### The biaxial strain in the (001) plane that gives SrMnSbF (P4/nmm) a chosen volume per atom

Runs with r2SCAN in VASP determine the biaxial strain in the (001) plane at which SrMnSbF (P4/nmm) has a volume per atom of 22.085 Å³, within 0.030 Å³. Runs are possible at -0.75, 0, +0.75 and +1.5 % only.

The first run, at +1.5 %, gives 22.451 Å³. So far the result is too high, and stretching a crystal usually gives it more volume. The next run therefore uses +0.75 % and yields 22.315 Å³. By a linear estimate from the last two runs, the target lies at about -0.52 %. At the nearest setting, -0.75 %, the result is 22.020 Å³. The target lies between the results at -0.75 % and +0.75 %, so the next run uses 0 %, which lies between them. It gives 22.170 Å³. The settings -0.75 % and 0 % are neighbours, and the target of 22.085 Å³ lies between their results, but neither result falls within the tolerance. The closest is -0.75 %, with 22.020 Å³. A straight line between the two results reaches the target at about -0.42 %.